So, for Si4GeSn (P3m1), we're looking for the strain along [1-100] under uniaxial stress where the uniaxial stress comes out at 0.676 GPa, within 0.100 GPa. Each run is a MACE-MPA-0 calculation in MACE. Our options for the calculation are -1.5, -0.75, +0.75 and +1.5 %. Any answer has to be one of these.

We start at -1.5 % and get -1.384 GPa.
With the value too low, and given that more stretching needs more tensile stress, the next setting to try is +0.75 %. It gives 0.702 GPa.
Here the result is inside the tolerance, and the search is done after two runs.
To get exactly 0.676 GPa, interpolation between the runs suggests about +0.722 %.